Finding the biaxial strain in the (001) plane that gives KGe3P3 (Pmc2_1) a chosen density

At which biaxial strain in the (001) plane does the density of KGe3P3 (Pmc2_1) reach 3.38 g/cm³, within 0.01 g/cm³? Calculations with LDA in GPAW answer this. Calculations are available only at -1.2, 0, +1.2 and +2.4 %.

The search starts at 0 %, which gives 3.47 g/cm³. The value so far is too high. Since stretching a crystal usually lowers its density, the next setting is +1.2 %, which gives 3.42 g/cm³. Through the last two results, a straight line meets the target at about +2.2 %, so the next run is at +2.4 %. It gives 3.38 g/cm³. This is within the tolerance, so the search ends after three runs.

The following table gives every run in the sequence in which it was carried out.

```
strain (%)  density (g/cm³)
0                      3.47
1.2                    3.42
2.4                    3.38
```